## Crystals that contain germanium: selecting by elastic constant C11

The task is to find, among 15 crystals that contain germanium, one with an elastic constant C11 of 112.5 GPa, within 10.0 GPa. Candidates are calculated one by one with PBE in the unnamed code.

We start from known values. Earlier calculations give the following volume per atom for the candidates:

| candidate | structure | volume per atom (Å³) |
|---|---|---|
| WGe2 | I4/mmm | 15.4 |
| Si14GeC | P-42m | 19.1 |
| MgZnGe2O6 | R3 | 10.2 |
| Mg2SiGeO6 | R3 | 9.6 |
| GePb2 | I-4m2 | 36.9 |
| Mo3Ge | Pm-3n | 15.2 |
| TiNiGe | half-Heusler | 15.2 |
| ZnGeAs2 | I-42d | 23.5 |
| Ge3N4 | Fd-3m | 10.3 |
| HfGeO4 | I4_1/a | 10.6 |
| SiGe | R-3m | 22.0 |
| MgGeN2 | P3m1 | 12.3 |
| RuGe | P2_13 | 14.6 |
| WSiGe | I4mm | 14.5 |
| CaSiGe | R3m | 23.4 |

In crystals that contain germanium, the elastic constant C11 is mostly lower where the volume per atom is larger. Earlier results show this, and we use it to choose.

Start with GePb2. Result: 42.6 GPa. Since the result is too low, the next candidate has a smaller volume per atom. This is ZnGeAs2, with 23.5 Å³. Its result: 93.6 GPa. By a linear estimate the target lies at a volume per atom near 18.5 Å³. Among those left, Si14GeC is closest (19.1 Å³). Its result: 163.4 GPa. From the last two results, a straight line gives a volume per atom of about 22.3 Å³. The candidate SiGe, at 22.0 Å³, is nearest. It gives 154.7 GPa. Too high. Next comes a crystal with a larger volume per atom, CaSiGe (23.4 Å³). Result: 115.4 GPa. The result is within the tolerance. The search ends with this crystal.